Using VASP with PBEsol, candidates from 11 crystals that contain zinc are calculated one by one until the formation energy matches −0.6135 eV/atom within 0.0500 eV/atom.

The table below lists the mean nearest-neighbour distance of every candidate, taken from earlier calculations.

```
candidate,structure,mean nearest-neighbour distance (Å)
Y4ZnN4O,P-43m,2.05
Zn2TeSe,Cm,2.49
NaScZn4N4,P2/m,2.07
MnZn4Ni3,P4/mmm,2.49
ZnCoO2,P-6m2,1.94
ZnMoO3,R-3,1.98
Mg2ZnCdS2O2,Pm,2.09
Zn6TeSe4S,P3m1,2.43
Mg5Zn5AgAu,Pm,2.76
Zn3Ni3Ge2,Pm,2.50
ZnInSiN3,Cc,1.85
```

Among crystals that contain zinc, earlier results show that a larger mean nearest-neighbour distance mostly goes with a higher formation energy. We use this to choose the next candidate.

Starting with Mg5Zn5AgAu, the result is −0.0186 eV/atom. Since the result is too high, we pick a crystal with a smaller mean nearest-neighbour distance, namely Zn6TeSe4S (2.43 Å), and get −0.6207 eV/atom. At −0.6207 eV/atom, Zn6TeSe4S meets the target, and the search ends after two runs.